Which strain along [110] under uniaxial stress gives RbCl (CsCl type) a band gap of 5.76 eV, within 0.01 eV? Calculations with r2SCAN, carried out in Quantum ESPRESSO, settle this. The atomic positions and cell shapes had been optimised with PBEsol in advance. Runs can be carried out at 0, +1.2, +2.4 and +3.6 %, and at no other setting.

At 0 %, the first calculation gives 5.79 eV. The opening run, at an outermost setting, returned a value above the target. All remaining candidates lie on one side of it. The search continues with +1.2 %, which gives 5.76 eV. This result is within the tolerance. No further run is needed.